## The search for a given band gap among crystals that contain aluminium

The question considered here is which of 12 crystals that contain aluminium reaches a band gap of 5.142 eV to within 0.300 eV. Calculations in GPAW with GLLB-SC address it, candidate by candidate. The crystal structures used in these calculations had previously been relaxed with PBEsol.

Each candidate is listed below together with its mean atomic mass, which is already known.

| candidate | structure | mean atomic mass (u) |
|---|---|---|
| Al4Sb3P | P-4m2 | 63.0 |
| TaAlO4 | I4_1/amd | 45.3 |
| AlHO2 | Pmn2_1 | 15.0 |
| GaAl3As4 | P-43m | 56.3 |
| NbAlO4 | P-42_1m | 30.6 |
| Al2GeSnO6 | R3 | 34.1 |
| Li3Al2GaO6 | C2/m | 20.0 |
| Zn2AlGa2InO8 | Pm | 38.6 |
| AlCuO2 | P6_3/mmc | 30.6 |
| ScAl2BiO6 | I-42m | 40.4 |
| GaAl3N4 | I-42m | 25.8 |
| Al3SbP2 | I-4m2 | 44.1 |

In selecting candidates, use is made of the observation, based on earlier results for crystals that contain aluminium, that a higher mean atomic mass is mostly associated with a smaller band gap.

The first candidate is Al4Sb3P, with a band gap of 1.579 eV. Since the result falls short of the target, the next candidate is chosen with a lower mean atomic mass. This is Al3SbP2, with a mean atomic mass of 44.1 u, and its calculation yields 1.849 eV. The result is below the target, which points to a crystal with a lower mean atomic mass. For GaAl3N4, with a mean atomic mass of 25.8 u, the value obtained is 5.474 eV. To lower the result, a candidate with a higher mean atomic mass is selected, namely NbAlO4 (30.6 u). It yields 5.146 eV. This crystal is therefore the one that was sought, and the search ends after four runs.